To find a crystal with a band gap of 1.9 eV, within 0.3 eV, among 13 crystals that contain magnesium, the candidates are calculated successively with LDA in the unnamed code.

The candidates, together with their volumes per atom from earlier calculations, are listed below.

```
candidate  structure  volume per atom (Å³)
MgTe       NiAs type                 24.99
Mg2ZnO3        P-3m1                  9.11
MgO         wurtzite                 11.40
CaMg            R-3m                 30.19
BaMgAsF       P4/nmm                 21.67
MgS        CsCl type                 16.50
MgAl2C2        P-3m1                 11.07
MgF2            Pa-3                  9.62
MgSe       rock salt                 19.59
Ca3Mg          P-6m2                 34.28
MgF2          rutile                 10.42
BaMgSbF       P4/nmm                 24.20
MgB2          P6/mmm                  9.20
```

In earlier results for crystals that contain magnesium, the volume per atom and the band gap mostly move in opposite directions, those with a larger volume per atom having a smaller band gap. This serves as a guide to the choice. The first candidate is MgF2 (rutile), for which the band gap comes out as 7.1 eV. The result lies above the target. A candidate with a larger volume per atom is therefore selected, namely CaMg, at 30.19 Å³, and its calculation yields 0.0 eV. On a linear estimate, the target should be met at a volume per atom near 24.90 Å³. MgTe, with a volume per atom of 24.99 Å³, is the nearest of the remaining crystals and gives 0.8 eV. A straight line through the last two results places the target at a volume per atom of about 17.84 Å³. Of the remaining candidates, MgS comes closest, with 16.50 Å³, and gives 0.0 eV. Contrary to the rule of thumb, the calculation for MgS moves the result away from the target, so factors other than the volume per atom must play a part. The search continues. To raise the result, the search moves to a smaller volume per atom, selecting MgAl2C2 (11.07 Å³). The value obtained is 1.8 eV. This crystal is therefore the one sought, and the search ends.